One at a time, 16 crystals of two elements are calculated with r2SCAN in the unnamed code until one shows a Debye temperature of 312.5 K, within 10.0 K. The table below lists the mean atomic mass, already known, for each candidate.

| candidate | structure | mean atomic mass (u) |
|---|---|---|
| NbMo3 | P2/m | 95.19 |
| Fe3O4 | Fd-3m | 33.08 |
| RuSi | CsCl type | 64.58 |
| SiO2 | I-42d | 20.03 |
| NbSi2 | P6_422 | 49.69 |
| TaNi3 | I4/mmm | 89.26 |
| GeSe | rock salt | 75.80 |
| Ag2F | CdI2 type | 78.25 |
| Ta3Si | Pm-3n | 142.73 |
| TaAs2 | I4/mmm | 110.26 |
| HgS | zinc blende | 116.33 |
| Ge3C | P-4m2 | 57.48 |
| PdPt3 | Cu3Au type | 172.91 |
| IrSn | P6/mmm | 155.47 |
| Co2B | antifluorite | 42.89 |
| WO3 | Cmcm | 57.96 |

The choice is guided by earlier results for crystals of two elements: in these, a higher mean atomic mass mostly comes with a lower Debye temperature.

First comes NbMo3, with a Debye temperature of 435.2 K.

Since the result is too high, the next candidate has a higher mean atomic mass. This is Ta3Si, at 142.73 u, and it gives 314.2 K.

Since this is within the tolerance of the target value, this crystal is the one that was looked for, found after two runs.